Setting share of S replaced by N to reach a given bulk modulus in ScS (rock salt)

The share of S replaced by N giving ScS (rock salt) a bulk modulus of 109.34 GPa (within 5.00 GPa) is sought. Each run uses PBEsol in Quantum ESPRESSO 7.5. Runs are available only at 0, 25, 75 and 100 %.

First run at 100 % gives 213.40 GPa.
Result of the first run is above the target. That run already sat at the limit of the range, so the search can only move one way. 25 % gives 127.22 GPa.
Estimate by straight line: 9 %. Next run at 0 %: 111.44 GPa.
That meets the tolerance. No further runs needed.